# Crystals that contain bismuth: selection by mean nearest-neighbour distance

Among 12 crystals that contain bismuth, a crystal is sought whose mean nearest-neighbour distance is 2.7961 Å, within 0.0100 Å. Each candidate is calculated in turn with PBE+D3(BJ), using VASP 6.6.1.

The table below gives the known mean atomic mass of every candidate.

```
candidate,structure,mean atomic mass (u)
BiI3,P-31m,147.42
AgBiBr4,R-3m,106.08
GeSnBiSb3Te8,Cm,127.60
BiSb5Te9,Cm,131.08
Bi2Sb2TeSe2S3,Pm,104.32
Bi2Sb2Te3Se2S,Pm,123.43
LaCuBi2Se5,P3m1,112.81
Bi8Te9,R-3m,165.90
Bi4BrCl3O4,Amm2,90.51
BiAs3Te4Se2,R3m,110.21
BiSb2Se3,P3m1,114.90
PbBi6Se10,R-3m,132.40
```

Among crystals that contain bismuth, a higher mean atomic mass has in earlier results mostly gone with a larger mean nearest-neighbour distance. The search makes use of this.

For the first candidate, Bi4BrCl3O4, the mean nearest-neighbour distance is found to be 2.5809 Å. As the value is below the target, Bi2Sb2Te3Se2S is tried next, having a higher mean atomic mass (123.43 u). It yields 2.8704 Å. By a linear estimate from the last two results, the target corresponds to a mean atomic mass of about 114.98 u. The nearest remaining candidate is BiSb2Se3, at 114.90 u. It gives 2.8805 Å. The result for BiSb2Se3 moved away from the target, contrary to the rule of thumb. The mean atomic mass therefore does not decide the matter alone. The search continues. As the value is above the target, Bi2Sb2TeSe2S3 is tried next, having a lower mean atomic mass (104.32 u). It yields 2.7965 Å. The crystal therefore meets the requirement, and the search stops after four runs.